## Finding the biaxial strain in the (001) plane that gives Cu3SbS4 (I-42m) a chosen volume per atom

Using MACE-MPA-0 in MACE 0.3.16, we vary the biaxial strain in the (001) plane for Cu3SbS4 (I-42m) until its volume per atom comes to 20.128 Å³, within 0.010 Å³. Only the settings -0.75, 0, +0.75 and +1.5 % are available for runs.

We start at +0.75 % and obtain 20.029 Å³.

So far the result is too low, and stretching a crystal usually gives it more volume. That points to +1.5 % as the next setting. It gives 20.121 Å³.

This is within the tolerance, so the search ends here.